**Finding the biaxial strain in the (0001) plane that gives Ge2TeS (R3m) the wanted in-plane stress**

The question addressed here is at which biaxial strain in the (0001) plane the in-plane stress of Ge2TeS (R3m) reaches 0.7 GPa, within 0.2 GPa, and calculations with GPAW at the PBEsol level are used to answer it. It should be kept in mind that the available settings are limited to -1.5, -0.75, +0.75 and +1.5 %.

Starting at −1.5 %, one obtains −1.8 GPa. The result so far was too low, and since more stretching needs more tensile stress, the next run used −0.75 %, which gave −0.9 GPa. A straight line through the last two runs reaches the target at about +0.58 %, and the nearest available setting, +0.75 %, gives 0.8 GPa. The result is therefore close enough to the target, and the search concluded after three runs.